# Finding a wanted ionisation energy among films with (11-20) faces that contain selenium

The question is which of 12 films with (11-20) faces that contain selenium has an ionisation energy of 5.77 eV, within 0.05 eV. I calculated the ionisation energy for one candidate at a time, with r2SCAN in VASP. I looked up the mean nearest-neighbour distance for each candidate in earlier calculations. The table below lists them.

```
candidate          crystal structure   film  mean nearest-neighbour distance (Å)
Ca2TeSe(11-20)                   R3m  4.7 Å                                2.798
AlCdAsSe(11-20)                  R3m  6.2 Å                                2.450
MgPbSe2(11-20)                  R-3m  8.1 Å                                2.637
ZrHfSe4(11-20)                  R-3m  9.9 Å                                2.619
Zn3SeS2(11-20)                  P3m1  3.9 Å                                2.270
GeSn2Te2Se(11-20)               P3m1  8.5 Å                                2.772
Mg3HgSe2S2(11-20)               P3m1  6.2 Å                                2.454
ZnCdSe2(11-20)                   R3m  8.3 Å                                2.464
CdPbSeS(11-20)                   R3m  4.0 Å                                2.594
ZnHgTeSe(11-20)                 P3m1  6.5 Å                                2.507
MgZn2Se3(11-20)                 P3m1  6.1 Å                                2.422
SnPb2Te2Se(11-20)              P-3m1  8.9 Å                                2.917
```

Earlier results tell us something about films with (11-20) faces that contain selenium. When the mean nearest-neighbour distance is larger, the ionisation energy is mostly lower. I relied on that.

The first candidate is MgZn2Se3(11-20). Its ionisation energy comes out as 6.02 eV. Too high, so I picked ZnCdSe2(11-20), whose mean nearest-neighbour distance is larger at 2.464 Å. Its result is 6.01 eV. That is too high. So the next candidate has a larger mean nearest-neighbour distance: ZnHgTeSe(11-20), at 2.507 Å. It gives 5.74 eV. That matches the target of 5.77 eV. The search ends with this crystal, after three runs.